Search over pressure for a target lattice parameter a in SiGe (zinc blende)

The aim is to find the pressure that brings the lattice parameter a of SiGe (zinc blende) to 5.5144 Å, within 0.0020 Å. We answer this with PBEsol in GPAW 26.7.0. The available settings are limited to 0, 0.5, 1, 1.5 and 2 GPa.

A first run at 0 GPa gives a value of 5.5571 Å. So far the result is too high. From physics, pressure usually shortens the lattice parameters. This points to 0.5 GPa, and the run gives 5.5460 Å.

A straight line through the last two runs reaches the target at about 1.92 GPa. The nearest available setting is 2 GPa, which gives 5.5143 Å. This value is within the tolerance, which ends the search.